### Which pressure gives AlB3N4 (Imm2) the wanted lattice parameter c

At what pressure does the lattice parameter c of AlB3N4 (Imm2) reach 4.6694 Å, within 0.0008 Å? Calculations with r2SCAN+D3(BJ) in the unnamed code answer this. The settings that can be computed are 0, 1, 2 and 4 GPa.

First run: 4.6849 Å at 0 GPa. So far the result is too high. Since pressure usually shortens the lattice parameters, the search moves to 1 GPa. The value there is 4.6808 Å. By a straight line through the last two results, the target lies at about 3.8 GPa. 4 GPa is the nearest setting that can be used. It gives 4.6697 Å. That meets the target. The answer is 4 GPa, with 4.6697 Å.

Each run from the text above appears in the following table. Rows follow the order of the runs.

| pressure (GPa) | c (Å) |
|---|---|
| 0 | 4.6849 |
| 1 | 4.6808 |
| 4 | 4.6697 |